Question: at what pressure is the lattice parameter b of Ta2O5 (Pmm2) equal to 7.1434 Å, within 0.0100 Å? Method: LDA calculations with VASP. The choice is limited to 0, 5, 10 and 20 GPa, the only settings at which runs can be made.

The search begins at 20 GPa, which gives 7.0023 Å.

The current value is too low. Since pressure usually shortens the lattice parameters, we choose 10 GPa, and the result is 7.1074 Å.

A straight line through the last two runs reaches the target at about 6.6 GPa. The nearest available setting is 5 GPa, which gives 7.1704 Å.

The target 7.1434 Å falls between the results of the neighbouring settings 5 GPa and 10 GPa. Both are outside the tolerance, so no setting succeeds. The nearest is 5 GPa with 7.1704 Å, and a line through both results crosses the target at roughly 7.1 GPa.